I search 10 crystals of space group C2/m for a formation energy of −0.690 eV/atom, within 0.070 eV/atom. Each candidate gets its own r2SCAN calculation in VASP 6.6.1. I start from the known mean atomic mass of the candidates, listed here.

```
candidate      mean atomic mass (u)
Hf2WMoN4                       86.6
SiGeSn2                        84.5
Ti5Te8                         96.9
GeSnBi2Sb2Te8                 133.8
LiZr2S4                        45.4
Hf3Ti2NbN6                     67.3
HfNbRe2                       161.0
LaAlAu2O4                      78.0
VW2Si6                         65.2
Cd2Pb3Se5                     124.1
```

The choice follows a trend from earlier results for crystals of space group C2/m: a higher mean atomic mass mostly comes with a higher formation energy.

LiZr2S4 goes first, at −1.813 eV/atom. The result falls short, so a crystal with a higher mean atomic mass comes next. For Hf2WMoN4 (86.6 u) I get −0.959 eV/atom. The linear estimate from the last two results points to a mean atomic mass of about 99.6 u. Ti5Te8 is nearest among those left, with 96.9 u, and comes out at −0.854 eV/atom. Going by a straight line through the last two results, the target lies near a mean atomic mass of 113.0 u. The closest remaining candidate is Cd2Pb3Se5, at 124.1 u, which gives −0.649 eV/atom. This lies within the tolerance, so the search ends with this crystal after four runs.